**Finding the biaxial strain in the (0001) plane that gives Mg6ZnO7 (R-3m) a target volume per atom**

We look for the biaxial strain in the (0001) plane that brings the volume per atom of Mg6ZnO7 (R-3m) to 9.60 Å³, with a tolerance of 0.02 Å³. Each run uses rigid-ion Morse in LAMMPS 22 Jul 2025. For this task, you pick your runs from -1.2, 0, +1.2 and +2.4 % and from nothing else.

A first calculation at 0 % gives 9.46 Å³. So far the result is too low. We know that stretching a crystal usually gives it more volume. This tells us which side to search, and the next run uses +2.4 %, which gives 9.77 Å³.

A straight line through the two latest points meets the target at roughly +1.1 %. At +1.2 %, the nearest setting, the result is 9.61 Å³. With this result the search is complete.